At which biaxial strain in the (0001) plane does the strain normal to the plane of Si3SnC4 (P3m1) come to −0.49 %, give or take 0.10 %? We answer this with GFN1-xTB runs in tblite 0.8.0. The available settings are limited to -3, -1.5, +1.5 and +3 %, and the answer must be sought among these.

We started at −1.5 % and got 0.60 %.

+3 % is the next setting to try, since the current value is too high and a crystal that is stretched in a plane usually gets thinner across it. It comes out at −1.04 %.

The linear estimate says about +1.5 %. We ran the nearest available setting, +1.5 %, and got −0.54 %.

That is within the tolerance, so the search stops here after three runs.